Screening crystals of space group P2/m by their density of states near the Fermi level

Our question is which of 12 crystals of space group P2/m has a density of states near the Fermi level equal to 0.35 states/eV per atom, within a tolerance of 0.02 states/eV per atom. We answer it by calculating one candidate at a time, with PBE in CP2K 2026.2. All structures had been relaxed beforehand, using PBEsol.

Before we begin, we collect the known values of mean atomic mass for all candidates in a table.

\begin{tabular}{lr}
\hline
candidate & mean atomic mass (u) \\
\hline
In2Au3Pd2Si3 & 111.76 \\
ZrW2MoN4 & 76.36 \\
ZrNb7 & 92.70 \\
ZnReS4 & 63.31 \\
NiCuSe2S2 & 57.38 \\
CrFeB8 & 19.43 \\
Al5Ni2CuRu2 & 51.80 \\
ZrTi2WN4 & 53.35 \\
ZrTi2VN4 & 36.74 \\
TiCrAgS4 & 48.00 \\
Li2NiCuO4 & 25.01 \\
MgNbMo2 & 77.28 \\
\hline
\end{tabular}

To choose among the candidates, we can draw on earlier results for crystals of space group P2/m. In these, crystals with a higher mean atomic mass mostly have a higher density of states near the Fermi level.

The first candidate is TiCrAgS4, with a calculated density of states near the Fermi level of 0.13 states/eV per atom. The result lies below the target. We therefore turn to ZnReS4, which has a higher mean atomic mass of 63.31 u, and obtain 0.47 states/eV per atom. The last two results define a straight line, which reaches the target at a mean atomic mass of approximately 57.91 u. The remaining candidate nearest to this is NiCuSe2S2, with 57.38 u, and it gives 0.55 states/eV per atom. The value for NiCuSe2S2 lies further from the target than before, so the mean atomic mass cannot be the only consideration. We nevertheless continue with the search. Since the value is too high, the next candidate should have a lower mean atomic mass. We take Al5Ni2CuRu2 (51.80 u) and find 0.35 states/eV per atom. Its value matches the target of 0.35 states/eV per atom within the tolerance, so this crystal is the one we sought.